For Fe3Ni2 (P4/mmm), the in-plane stress depends on the biaxial strain in the (001) plane. The aim is an in-plane stress of 3.18 GPa, within 0.30 GPa. We calculate it with PBEsol in VASP 6.6.1. The choice of setting is limited. A run can be made at -2, -1, +1 and +2 % only.

The search starts at -2 %, which gives -7.36 GPa. The current value is too low. We recall that more stretching needs more tensile stress. This points to -1 % as the next setting, and the calculation gives -3.38 GPa. A linear estimate from the last two results points to about +0.6 %. We take the closest setting, +1 %, and obtain 2.50 GPa. The step was in the right direction but too small. The next setting is +2 %. There the value is 4.18 GPa. Neither +1 % nor +2 % gives a result within the tolerance, although the target of 3.18 GPa lies between them. No other setting lies in between. The closest result is 2.50 GPa, from +1 %. A straight line between the two points meets the target near +1.4 %.